The question was which share of Ti replaced by Zr brings the bulk modulus of TiO2 (I4_1/amd) to 189.3 GPa, give or take 0.3 GPa. I answered it with rigid-ion Morse runs in LAMMPS 22 Jul 2025. The calculations can only be done at 0, 25, 50, 75 and 100 %, so those are the values to pick from.

First I tried 100 %. The result was 201.2 GPa. My first run was at an end of the range. The value came out too high. That leaves settings on one side only, so I moved to 50 %. It gives 193.9 GPa. A straight line through the two latest results hits the target near 18 %. The nearest setting is 25 %, and there the result was 190.0 GPa. Right direction, not far enough. I moved on to 0 %, and got 189.3 GPa. This lies within the tolerance of the target. The search took four runs.